The search is for a crystal among 10 sheets that contain tin whose electron affinity is 1.613 eV, within 0.100 eV. Candidates are calculated one at a time with PBE0@PBE in GPAW 26.7.0. Before these calculations, the structures were relaxed with PBE+D3(BJ).

Earlier calculations give the band gap of each candidate, as listed below.

```
candidate           form  band gap (eV)
Hf2SnSe3S3      2 layers          1.813
Sn2SeS3         3 layers          2.588
Na2SnH6O6   single layer          6.387
GeSnS4      single layer          2.464
SnS2            5 layers          2.892
SnO         single layer          4.060
SnPbO2          2 layers          2.492
PtSnS4      single layer          2.748
BaSnF4          2 layers          5.073
PtSnSe2S2   single layer          2.680
```

The choice of candidates rests on earlier results for sheets that contain tin: in these, a larger band gap usually comes with a smaller electron affinity.

The calculation for the first candidate, SnPbO2, yields 1.746 eV. Since the value is too high, Sn2SeS3 is chosen next for its larger band gap of 2.588 eV. It yields 4.706 eV. The rule of thumb fails for Sn2SeS3, whose result lies further from the target. Other things besides the band gap matter, and the search continues. To bring the value down, a crystal with a larger band gap is needed. BaSnF4, with 5.073 eV, gives 1.591 eV. This crystal meets the target, and the search ends after three runs.